This search goes through 12 films that contain indium until one reaches an ionisation energy of 4.96 eV within 0.03 eV. Calculations use HSE06 in VASP, one candidate at a time. The crystal structures were relaxed beforehand with r2SCAN.

For each candidate, the band gap is already known from previous calculations:

```
candidate,crystal structure,film,band gap (eV)
In3P2N(11-20),P3m1,7.9 Å,1.456
Ga3In2As5(010),Cm,6.2 Å,0.989
GaIn4As5(11-20),R3m,6.4 Å,1.010
In3SbAs2(100),I-4m2,6.6 Å,0.813
GaInS3(100),C2/m,8.0 Å,2.624
Al2GaInSb4(010),Cm,6.6 Å,0.636
ZnIn4P4S(11-20),R3m,8.2 Å,2.006
Ga2InSbAs2(100),Imm2,6.3 Å,0.801
GaInSb2(100),Pmn2_1,8.9 Å,1.256
GaIn2Sb3(100),Imm2,6.8 Å,0.739
AlIn2SbP2(010),Imm2,10.7 Å,1.046
Al2InSbAs2(100),Imm2,8.4 Å,1.529
```

Among films that contain indium, a larger band gap has mostly gone with a higher ionisation energy in earlier results. The search uses this to pick candidates.

Starting with In3P2N(11-20), we obtain an ionisation energy of 5.72 eV.

Too high. The next candidate, In3SbAs2(100), has a smaller band gap of 0.813 eV and gives 5.06 eV.

From a linear estimate, the target lies at a band gap of about 0.716 eV. Among the candidates left, GaIn2Sb3(100) is closest with 0.739 eV, giving 4.97 eV.

The search therefore ends here, with this crystal as the one sought.